# Screening films with (0001) faces for a target work function

My aim is a crystal among 12 films with (0001) faces with a work function of 4.472 eV, give or take 0.060 eV. I run PBE calculations in GPAW for one candidate after another. Before choosing, I collected the mean nearest-neighbour distance of each candidate from earlier calculations, as shown in the following table.

| candidate | crystal structure | film | mean nearest-neighbour distance (Å) |
|---|---|---|---|
| Al2Cu(0001) | CdI2 type | 6.2 Å | 2.688 |
| Sn2Pb3(0001) | – | 15 Å, Sn at the surface | 3.380 |
| Sn3N4(0001) | P6_3/m | 8.7 Å | 2.026 |
| Zn(0001) | hcp | 9.8 Å | 2.656 |
| Ag(0001) | P6_3/mmc | 7.3 Å | 2.917 |
| Cd2Pb3(0001) | – | 15 Å, Cd at the surface | 3.445 |
| Rh(0001) | hcp | 17.5 Å | 2.690 |
| InAg2(0001) | – | 8 Å, Ag at the surface | 2.920 |
| Lu(0001) | hcp | 10.9 Å | 3.369 |
| Pd(0001) | hcp | 11.4 Å | 2.765 |
| TaNb2Si6(0001) | – | 13 Å, Ta at the surface | 2.599 |
| In(0001) | – | 8 Å, In at the surface | 3.302 |

To choose the next candidate, I relied on earlier results for films with (0001) faces: in these, a larger mean nearest-neighbour distance mostly comes with a smaller work function.

The first candidate is In(0001), with a work function of 3.773 eV.

The value is below the target. I therefore chose InAg2(0001), with its smaller mean nearest-neighbour distance of 2.920 Å, and got 4.220 eV.

From a linear estimate over the last two runs, the mean nearest-neighbour distance should be about 2.705 Å. The closest remaining candidate is Rh(0001) at 2.690 Å, which gives 5.193 eV.

A straight line through the last two results puts the target at a mean nearest-neighbour distance of about 2.860 Å. Of the remaining candidates, Ag(0001) comes nearest (2.917 Å), and it gives 4.457 eV.

This crystal meets the target of 4.472 eV, and I stopped the search here.